Screening of crystals of space group P3m1 that contain tellurium for a target elastic constant C44

The question addressed was which of 11 crystals of space group P3m1 that contain tellurium attains an elastic constant C44 of 16 GPa, within 1 GPa. The elastic constant C44 was calculated successively for single candidates, using LDA with CP2K. Values of formation energy from earlier calculations are collected below for all candidates.

```
candidate  formation energy (eV/atom)
Cd2TeSe                        -0.429
Sn2TeSeS2                      -0.309
HgZnTe2                        -0.257
AsTeI                          -0.330
PTeI                           -0.167
Ga2TeSe                        -0.421
CdHg2Te2S                      -0.241
Al4TeSeS2                      -0.712
In4TeSeS2                      -0.488
Ga4TeSeS2                      -0.556
B2TeC                           0.855
```

Since, for crystals of space group P3m1 that contain tellurium, a higher formation energy has mostly been accompanied by a higher elastic constant C44 in earlier results, candidates are chosen with this in view.

The search was started with PTeI. Its elastic constant C44 was found to be 14 GPa.

Since the last result was too low, a candidate with a higher formation energy was taken. For B2TeC (0.855 eV/atom), 15 GPa was obtained.

The target of 16 GPa is thus met within the tolerance, and the search is concluded after two runs.